Among 9 crystals that contain ruthenium, one with a maximum atomic spin moment of 6.6 μB within 0.2 μB is sought. PBE+U calculations in VASP treat one candidate at a time.

For each candidate, the volume per atom is known from earlier calculations:

| candidate | volume per atom (Å³) |
|---|---|
| Ba3Mn2RuO9 (Cm) | 14.1 |
| Sr3NiRu2O9 (Cmcm) | 12.7 |
| EuRuSi (Pnma) | 19.2 |
| Co2Ru2O7 (Fd-3m) | 11.0 |
| Eu3Al8GaRu3 (P4/mmm) | 18.9 |
| Sr4V3RuO12 (Im-3m) | 12.0 |
| GdRuGe (Pnma) | 19.3 |
| Gd3Ru6Sn2B2 (P-62m) | 18.3 |
| Ca3FeRuO6 (R-3c) | 12.3 |

Earlier results for crystals that contain ruthenium show that those with a larger volume per atom mostly have a larger maximum atomic spin moment. This trend guides the choice of candidates, and it applies only to crystals that contain ruthenium. GdRuGe comes first and gives 6.9 μB. The result exceeds the target. Next is Eu3Al8GaRu3, whose volume per atom is smaller at 18.9 Å³, and it gives 6.7 μB. This crystal is the one that was looked for. No further candidates are checked.